The task is to find, among 11 bismuth-doped crystals, a crystal whose substitution energy is 8.525 eV, to within 0.300 eV. Each candidate is calculated in turn with PBEsol in Quantum ESPRESSO.

For each candidate, the distance to the site's neighbours is known from earlier calculations:

| candidate | crystal structure | defect | mean distance to neighbours (Å) |
|---|---|---|---|
| TiMoN2 | P-6m2 | Bi-doped, cell of 36 atoms | 2.37 |
| HfTi2CN2 | P-3m1 | Bi-doped, cell of 24 atoms | 2.34 |
| GeSnO4 | Cmmm | Bi-doped, cell of 24 atoms | 2.17 |
| TiC | rock salt | Bi-doped, cell of 32 atoms | 2.29 |
| TaW2MoN4 | P-3m1 | Bi-doped, cell of 32 atoms | 2.47 |
| Sr2ZrTiO6 | I4/m | Bi-doped, cell of 40 atoms | 2.18 |
| Sc5Pb3 | P6_3/mcm | Bi-doped, cell of 32 atoms | 3.17 |
| Na2CdPb | F-43m | Bi-doped, cell of 32 atoms | 3.34 |
| InN | wurtzite | Bi-doped, cell of 36 atoms | 2.31 |
| Zr2TaNbN4 | Pmm2 | Bi-doped, cell of 32 atoms | 2.40 |
| HfNbO4 | P-4m2 | Bi-doped, cell of 24 atoms | 2.41 |

In earlier results for bismuth-doped crystals, the distance to the site's neighbours and the substitution energy have mostly moved in opposite directions, so that a larger distance to the site's neighbours usually means a lower substitution energy. We follow this pattern when choosing the next candidate.

1. For the first candidate, Bi-doped TiMoN2, the substitution energy is 7.343 eV.
2. Below the target: a smaller distance to the site's neighbours is needed, and Bi-doped Sr2ZrTiO6, at 2.18 Å, gives 8.483 eV.

This crystal therefore meets the target, and the search stops after two runs.